The density of HfO2 (P4_2/nmc) depends on the share of Hf replaced by Zr. Which share of Hf replaced by Zr gives 9.621 g/cm³, within 0.200 g/cm³? PBEsol calculations in GPAW are used to find out. Runs are available only at 0, 25, 50, 75 and 100 %.

First run: 100 %, giving 6.195 g/cm³. Since the first value was too low and came from an end setting, the search can only move one way. It moves to 75 %, which gives 7.305 g/cm³. A straight line through the two latest runs meets the target at about 23 %. At 25 %, the nearest setting, the run gives 9.541 g/cm³. This meets the target of 9.621 g/cm³. No further runs.